The question here is at which share of Zn replaced by Mg the volume per atom of ZnTe (zinc blende) reaches 35.6 Å³, within 0.2 Å³. Calculations with RPBE in GPAW 26.7.0 are used to answer it. Only the settings 0, 25, 50, 75 and 100 % were available for the runs.

Starting at 50 %, the calculation gives 33.0 Å³.
Since the value is too low and one run alone cannot show the direction, a second run follows at 25 %, giving 31.8 Å³.
Since the last step moved away from the target, the search turns to 75 % on the other side, giving 34.3 Å³.
Although the last step moved toward the target, it fell short, and 100 % is tried next, giving 35.5 Å³.
This is within the tolerance, so the search ends here.